Aim of these runs: find the pressure at which the density of GaInSb2 (P3m1) comes to 5.81 g/cm³ within 0.03 g/cm³. Method: PBEsol, program: VASP 6.6.1. Runs are possible at 0, 1.5, 3, 4.5 and 6 GPa only, so I have to work with those points.

At 0 GPa the first run gives 5.63 g/cm³. Pressure raises the density. With the current value too low, that points me to 3 GPa, and the run there gives 5.96 g/cm³.

Taking the last two points as a straight line puts the target at roughly 1.6 GPa, so I go to 1.5 GPa, the nearest setting. It gives 5.80 g/cm³. That is inside the tolerance, and I need no further runs.